The aim is to find the share of Sr replaced by Ca at which the formation energy of Sr3PbO (Pm-3m) reaches -1.5660 eV/atom, within 0.0080 eV/atom. Calculations with PBE+D3(BJ) in VASP 6.6.1 are used to answer this. Calculations are available only at the settings 0, 33.3, 66.7 and 100 %.

A first calculation at 33.3 % gives a value of -1.5507 eV/atom. A second point is needed, as the value is too high but one run cannot show which way to go. At 0 %, the result is -1.5296 eV/atom. From the last two runs, a linear estimate puts the target at roughly 57 %. At 66.7 %, the nearest setting available, the result is -1.5897 eV/atom. The search ends without a suitable setting. The target of -1.5660 eV/atom falls between the results for the neighbouring settings 33.3 % and 66.7 %, yet both lie outside the tolerance. The nearest result is that of 33.3 %, at -1.5507 eV/atom, and linear interpolation places the target at about 46 %.